**Setting the bulk modulus of BAs (zinc blende) by pressure**

Which pressure gives BAs (zinc blende) a bulk modulus of 158.5 GPa? A deviation of up to 2.0 GPa is accepted. The bulk modulus is calculated with PBEsol in Quantum ESPRESSO. Runs are possible only at 0, 2.5, 5 and 10 GPa.

A first calculation at 0 GPa gives 140.4 GPa.

The result is too low, and the first run sat at the edge of the range. So only one direction is left. Running 2.5 GPa gives 150.5 GPa.

A straight line through the last two results points to 4.5 GPa. The nearest setting we can use is 5 GPa. It gives 159.2 GPa.

Close enough to the target of 158.5 GPa. The search ends after three runs.